For CeNiSi2 (Cmcm), we look for the biaxial strain in the (001) plane that gives a density of states near the Fermi level of 1.135 states/eV per atom within 0.008 states/eV per atom, using PBE calculations in GPAW 26.7.0. Runs are possible only at -3, -2, -1 and 0 %, and the search therefore stays within this set.

We start at 0 % and obtain 1.195 states/eV per atom. The value from the first run is too high. That run used an extreme setting, so the search moves to the one side left open and tries -2 %. The result is 1.087 states/eV per atom. A straight line through the two latest runs points to about -1.1 %. The closest available setting, -1 %, returns 1.140 states/eV per atom. The result meets the target of 1.135 states/eV per atom within the tolerance, so the search stops here.